**Finding the biaxial strain in its plane that gives PtSnSe4 (single layer) the ionisation energy we want**

The question was at which biaxial strain in its plane the ionisation energy of PtSnSe4 (single layer) reaches 5.612 eV, within 0.020 eV. I answered it with PBE calculations in CP2K. For the setting itself, the options are limited to -1.2, 0, +1.2 and +2.4 %.

Starting at 0 %, the calculation gave 5.504 eV. Since the value was too low and a single run gives no direction, I tried −1.2 % next and got 5.417 eV.

From a linear estimate through the last two runs, the target should be at about +1.5 %. At +1.2 %, the nearest available setting, the result was 5.585 eV. Right direction, not far enough. Going on to +2.4 % gave 5.661 eV. Neither of the adjacent settings +1.2 % and +2.4 % gets within the tolerance, although 5.612 eV lies between what they give. The best of them is +1.2 %, with 5.585 eV. By linear interpolation the target would be reached at about +1.6 %, which is not one of the available settings.

All of the runs above are collected here in the order I ran them.

```
strain (%),ionisation energy (eV)
0,5.504
-1.2,5.417
1.2,5.585
2.4,5.661
```